**Finding the strain along [001] under uniaxial stress that gives NaHO (P2_1/m) a chosen band gap**

This page records a search for the strain along [001] under uniaxial stress at which the band gap of NaHO (P2_1/m) comes to 6.906 eV, with a tolerance of 0.004 eV. All runs use GLLB-SC in GPAW. Structures were not relaxed in these runs but taken from a prior relaxation with PBE. We can run calculations at -1.6, -0.8, 0, +0.8 and +1.6 % and at no other settings.

At 0 %, the first value obtained is 6.878 eV. Too low, then, and with one run there is no telling which direction helps. A run at +0.8 % follows and yields 6.861 eV. Drawing a straight line through the last two results puts the target at roughly −1.32 %. We therefore run at −1.6 %, the closest setting available, and get 6.929 eV. From a straight line through the last two runs, the target should lie near −0.79 %. A run at −0.8 %, the nearest setting on offer, gives 6.907 eV. With 6.907 eV at −0.8 %, the target of 6.906 eV is met, after four runs in total.